Among 12 crystals of space group P4mm that contain tellurium, we look for one whose volume per atom is 25.3 Å³, to within 0.7 Å³. Each candidate is calculated separately with PBE, using VASP. Each candidate comes with a known mean atomic mass, listed here.

| candidate | mean atomic mass (u) |
|---|---|
| Si3BTe2 | 58 |
| PbTe | 167 |
| Mg3Te2O | 57 |
| YGa3Te | 85 |
| Nb3MoTe2 | 105 |
| Be3Te2O | 50 |
| Nb3ReTe | 119 |
| BaTe | 132 |
| Ti3Te2Se | 80 |
| SiBi2Te5 | 136 |
| GaBTe3 | 93 |
| Ga2Te2S | 85 |

The choice is guided by what earlier results show for crystals of space group P4mm that contain tellurium. Within this group, a higher mean atomic mass mostly comes with a larger volume per atom.

The calculation for Mg3Te2O comes first and gives 23.5 Å³.

The result is below the target. We therefore choose a candidate with a higher mean atomic mass, namely Si3BTe2 at 58 u, and obtain 20.7 Å³.

The result for Si3BTe2 moved away from the target, against the rule of thumb, so the mean atomic mass is not all that counts. We continue the search. Since the value is too low, the next candidate should have a higher mean atomic mass. We take Ti3Te2Se, with 80 u, which gives 21.4 Å³.

That lies below the target, so we look for a higher mean atomic mass. The choice is GaBTe3, whose mean atomic mass is 93 u, and the result is 36.3 Å³.

Since the value is too high, the next candidate should have a lower mean atomic mass. We take YGa3Te, with 85 u, which gives 25.0 Å³.

This crystal is the one we were looking for, so the search ends here.